Question: which of 12 crystals that contain vanadium has a shear modulus of 57.03 GPa, within 4.00 GPa? The shear modulus is calculated one candidate at a time with SevenNet-l3i5 in SevenNet. From earlier calculations, the volume per atom of each candidate is known:

| candidate | structure | volume per atom (Å³) |
|---|---|---|
| VCo2PdSi2 | P2_1/m | 12.4 |
| V2NiPt5Si8 | Pm | 14.4 |
| TiV4CN4 | P3m1 | 8.9 |
| VWN | R3m | 11.4 |
| HfTiV2Si8 | Amm2 | 14.3 |
| TiVSiC | R3m | 12.2 |
| VWN2 | Pmm2 | 9.7 |
| VMn3N | Pm-3m | 10.2 |
| VCo3Si4 | R3 | 11.7 |
| V2MnRu | P4/mmm | 12.9 |
| VMo2Si6 | Fmmm | 13.4 |
| Hf2VC3 | P-3m1 | 11.4 |

Among crystals that contain vanadium, a larger volume per atom has mostly gone with a lower shear modulus in earlier results. The search uses this to pick candidates.

First candidate: V2NiPt5Si8, shear modulus 52.28 GPa. Too low. VMo2Si6, whose volume per atom is 13.4 Å³, is smaller in volume per atom and gives 84.79 GPa. From the last two results on a straight line, the target lies at about 14.3 Å³ in volume per atom. The run on HfTiV2Si8 (14.3 Å³) gives 59.53 GPa. This crystal is the one that was looked for, and the search ends.